We look for the pressure that brings the Fermi velocity of Cd (hcp) to 12.42 ×10⁵ m/s, to within 0.04 ×10⁵ m/s, with PBEsol calculations run in the unnamed code. You can run the calculation at 0, 1, 2, 3 and 4 GPa, but at no other setting.

A first calculation at 0 GPa yields 11.83 ×10⁵ m/s. Since the first run, at an extreme setting, came out too low, the search can only move in one direction. 1 GPa is next and yields 12.01 ×10⁵ m/s.

A straight line through the last two results points to roughly 3.3 GPa. We take 3 GPa, the nearest setting available, and get 12.39 ×10⁵ m/s. That meets the target 12.42 ×10⁵ m/s within the tolerance. Search complete after three runs.